For BaSi2 (CdI2 type), the strain along [0001] under uniaxial stress is adjusted until the density of states near the Fermi level comes to 0.34 states/eV per atom, within 0.01 states/eV per atom. The density of states near the Fermi level is calculated with rSCAN in Quantum ESPRESSO 7.5. Before these calculations, all structures had been relaxed with r2SCAN. Runs are available only at -2.4, -1.2, 0, +1.2 and +2.4 %.

The first setting is 0 %. It gives 0.29 states/eV per atom.

The value falls short of the target. With only one run the direction is unclear. At -2.4 %, the second run gives 0.34 states/eV per atom.

The search finished after two runs. The last result is within the tolerance.